This page tracks a search through 13 crystals that contain zirconium for a formation energy of −0.833 eV/atom within 0.100 eV/atom, with each candidate calculated separately in VASP 6.6.1 at the PBEsol level.

Earlier calculations already give the mean nearest-neighbour distance of each candidate, as listed in the table below.

| candidate | mean nearest-neighbour distance (Å) |
|---|---|
| ZrNiSi2 (Pmc2_1) | 2.44 |
| Zr3NbWMoN6 (Cm) | 2.19 |
| Zr2P2S (P6_3/mmc) | 2.62 |
| Zr3Sn (Pm-3n) | 2.87 |
| ZrSi (Cmmm) | 2.73 |
| Sr2Zr3SnO9 (P4/mmm) | 2.23 |
| ZrHfMoN3 (I4mm) | 2.17 |
| MgZr4GeC2 (P-6m2) | 2.48 |
| ZrSiO4 (P4/mmm) | 2.06 |
| Zr3Ta2 (P3m1) | 3.00 |
| BaZrO3 (I4/mcm) | 2.25 |
| La3Zr3In2C2 (P-4m2) | 2.55 |
| ScZr2AgO6 (I-42m) | 2.15 |

Earlier results for crystals that contain zirconium show that those with a larger mean nearest-neighbour distance mostly have a higher formation energy, and this guides which candidate to try next. For ZrHfMoN3, the first candidate, the calculation yields −1.445 eV/atom. Below target. The next choice is BaZrO3, with a larger mean nearest-neighbour distance of 2.25 Å. Its result is −3.426 eV/atom. With BaZrO3 the value moved the wrong way, so factors other than the mean nearest-neighbour distance must play a part. The search goes on. Because the result is too low, we choose Zr3Sn next, whose mean nearest-neighbour distance of 2.87 Å is larger. Its value is −0.425 eV/atom. The linear estimate from the last two results is a mean nearest-neighbour distance of about 2.79 Å, so we take ZrSi, whose mean nearest-neighbour distance of 2.73 Å is nearest among those left. It gives −0.642 eV/atom. Drawing a straight line through the two latest results suggests a mean nearest-neighbour distance of roughly 2.61 Å. The closest remaining crystal is Zr2P2S, at 2.62 Å, which yields −0.872 eV/atom. This crystal meets the tolerance, and the search closes after five runs.